The aim here is to find the pressure that gives PbTiO3 (P4mm) an effective hole mass of 0.583 mₑ, within 0.007 mₑ. I ran the calculations with GLLB-SC in GPAW. The structures used here had already been relaxed with r2SCAN. The settings are limited to 0, 4, 8 and 16 GPa, so any run has to use one of them.

The search began at 0 GPa, with a result of 0.606 mₑ. Starting from the extreme setting gave a result above the target, so there was only one direction left to go. I moved to 8 GPa, and the result was 0.537 mₑ.

A straight line through the last two runs reaches the target at about 2.7 GPa. The nearest setting available is 4 GPa, and it gave 0.570 mₑ. This search ended without a match. 0 GPa and 4 GPa are next to each other among the available settings, and their results enclose 0.583 mₑ, yet both fall outside the tolerance. I record 4 GPa as the closest, with 0.570 mₑ. Interpolating linearly between them puts the target at about 2.6 GPa.